Looking through crystals of space group P-3m1 that contain antimony for the right Fermi velocity

The aim here is to find, among 11 crystals of space group P-3m1 that contain antimony, one with a Fermi velocity of 2.53 ×10⁵ m/s to within 0.20 ×10⁵ m/s. Each candidate gets its own PBE calculation in VASP, one after the other.

Here is the mean nearest-neighbour distance of every candidate, as found in earlier calculations.

```
candidate,mean nearest-neighbour distance (Å)
ZnNiSb2,2.63
MnCrSb2,2.73
CuAuSb2,2.73
CrWSb2,2.75
WMoSb2,2.73
NbMnSb2,2.74
TiMnSb2,2.75
NiAgSb2,2.69
MnWSb2,2.74
PtSb2,2.70
NiCuSb2,2.61
```

Previous calculations on crystals of space group P-3m1 that contain antimony show a pattern: where the mean nearest-neighbour distance is larger, the Fermi velocity is mostly lower. This steers our choice.

1. We began with CuAuSb2, whose Fermi velocity comes out at 7.97 ×10⁵ m/s.
2. Too high. Going to a larger mean nearest-neighbour distance, we tried CrWSb2 (2.75 Å) and got 2.58 ×10⁵ m/s.

That matches the target of 2.53 ×10⁵ m/s, so this crystal is our answer and the search is done.